## Finding a crystal with a chosen substitution energy among tantalum-doped crystals

We have 11 tantalum-doped crystals and want one whose substitution energy is −3.56 eV, give or take 0.04 eV. We calculate the substitution energy for one candidate after another with PET-OMAD-S in UPET 0.3.1.

We know the distance to the site's neighbours of every candidate from earlier calculations. The table shows them.

```
candidate    crystal structure                                                             defect  mean distance to neighbours (Å)
VCoSi                    I-4m2  Ta-doped, −1% biaxial strain in the (001) plane, cell of 24 atoms                           2.3695
TiNbAl2Ru4                R-3m                                         Ta-doped, cell of 32 atoms                           2.6316
NbN                  NiAs type                                         Ta-doped, cell of 36 atoms                           2.1810
HfTi3Be4Si4               P2/m                                         Ta-doped, cell of 24 atoms                           2.6702
Hf5N4                     R-3m                                         Ta-doped, cell of 36 atoms                           2.2424
Zr6In2Co                 P-62m                                         Ta-doped, cell of 27 atoms                           3.1344
Zr3NbC2N2                 R-3m                                         Ta-doped, cell of 32 atoms                           2.2371
NbSF2                   P4/mmm                                         Ta-doped, cell of 32 atoms                           2.0047
Nb4Al2CN                 P-3m1                                         Ta-doped, cell of 32 atoms                           2.1502
Hf3Si3P8                  Imm2                                         Ta-doped, cell of 28 atoms                           2.5019
Li2IrReO6                   R3                                         Ta-doped, cell of 40 atoms                           1.9665
```

Here the distance to the site's neighbours helps us. For tantalum-doped crystals, earlier results show that a larger distance to the site's neighbours mostly means a higher substitution energy, so we pick candidates accordingly. We try Ta-doped Zr3NbC2N2 first and find −0.20 eV. Since we're above the target, we try Ta-doped NbSF2, with its smaller distance to the site's neighbours of 2.0047 Å. It gives −0.10 eV. With Ta-doped NbSF2, we move further from the target instead of closer. So distance to the site's neighbours doesn't decide everything, and we go on. Since we're above the target, we try Ta-doped Li2IrReO6, with its smaller distance to the site's neighbours of 1.9665 Å. It gives −3.56 eV. Here we find it: this is the crystal we are after.